We look for a crystal with an elastic constant C11 of 503.7 GPa within 10.0 GPa among 10 crystals that contain hafnium. Each candidate gets its own PET-OMat-S calculation in UPET.

The table below lists the formation energy for each candidate, taken from earlier calculations.

| candidate | formation energy (eV/atom) |
|---|---|
| HfCo2 (cubic Laves) | −0.375 |
| ZrHfAlCu (F-43m) | 0.190 |
| Hf2TaWN2 (P4mm) | −0.484 |
| Zr3HfCN3 (R3m) | −1.622 |
| HfCoNiRu (F-43m) | −0.130 |
| Hf2TaSi2 (P4/mbm) | −0.796 |
| HfNb4C2N3 (R3m) | −0.938 |
| HfTa2SiC2 (P3m1) | −0.614 |
| Hf2VC3 (I4/mmm) | −0.710 |
| Zr2HfTiN4 (P4/mmm) | −1.771 |

We let earlier results guide the choice: for crystals that contain hafnium, the elastic constant C11 is mostly lower where the formation energy is higher.

ZrHfAlCu comes first. Its elastic constant C11 is 69.0 GPa. The value lies below the target, so the next candidate has a lower formation energy: Zr3HfCN3 at −1.622 eV/atom, giving 419.3 GPa. The result falls short of the target. Next comes Zr2HfTiN4, whose formation energy is lower at −1.771 eV/atom, and it yields 497.8 GPa. This meets the target 503.7 GPa, so this crystal is the one we look for. The search ends after three runs.